Finding the pressure that gives Tl (hcp) the wanted Fermi velocity

This part concerns Tl (hcp). Using PBE calculations in SIESTA 5.4.2, I search for the pressure at which its Fermi velocity is 11.365 ×10⁵ m/s, give or take 0.040 ×10⁵ m/s. Runs are possible only at 0, 0.5, 1 and 2 GPa, so the answer has to come from these settings.

At 1 GPa I get 11.034 ×10⁵ m/s. The value is below the target, and with a single point I cannot tell which way to move. I tried 2 GPa next and got 11.382 ×10⁵ m/s. With that, the target of 11.365 ×10⁵ m/s is met within the tolerance, after two runs in total. Interpolated between my runs, a value of exactly 11.365 ×10⁵ m/s corresponds to roughly 1.951 GPa.